Finding a crystal with a chosen shear modulus among crystals that contain gallium

Using PBEsol in the unnamed code, we calculate the shear modulus of 16 crystals that contain gallium one after the other until one of them comes within 4.0 GPa of 24.9 GPa.

From earlier calculations, the formation energy of each candidate is already known. The values are listed below.

```
candidate,structure,formation energy (eV/atom)
YGaN2,R-3m,-0.90
GaInSb2,R-3m,0.02
AlGaInAs3,Imm2,-0.30
GaB2P3,P3m1,-0.20
AlGa2AsP2,C222_1,-0.42
AlGa2In2Sb5,R3m,-0.08
Sc4Ga3InN8,P2/m,-0.99
Al2Ga4As3P3,P1,-0.40
Y2GaN3,P3m1,-1.12
GaInSe3,P6_3/mmc,-0.37
MgZnGaAgS4,I-4,-0.83
Sc4GaInN6,Pm,-1.33
Al4GaInN6,Cm,-1.04
Al3Ga5As4P4,Cm,-0.41
Sc2GaIn2N5,Cm,-0.73
Al2Ga4AsP5,Pmm2,-0.44
```

In crystals that contain gallium, as earlier results show, the shear modulus mostly decreases as the formation energy becomes higher. This served as our guide in the search. We start with Y2GaN3, which gives 34.0 GPa. Too high, so we move to a higher formation energy. The candidate Al4GaInN6 has −1.04 eV/atom and gives 101.5 GPa. Here the result for Al4GaInN6 went against the trend in formation energy, moving away from the target. We take this into account and continue. To bring the value down, we take GaB2P3, which has a higher formation energy (−0.20 eV/atom). This gives 87.9 GPa. The result is above the target. We therefore pick GaInSb2, whose formation energy is higher at 0.02 eV/atom, and obtain 15.9 GPa. The next candidate is chosen with a straight line through the last two results, which meets the target at a formation energy of about −0.01 eV/atom. This is closest to AlGa2In2Sb5 (−0.08 eV/atom), which gives 24.4 GPa. This crystal therefore meets the requirement, which completes the search after five runs.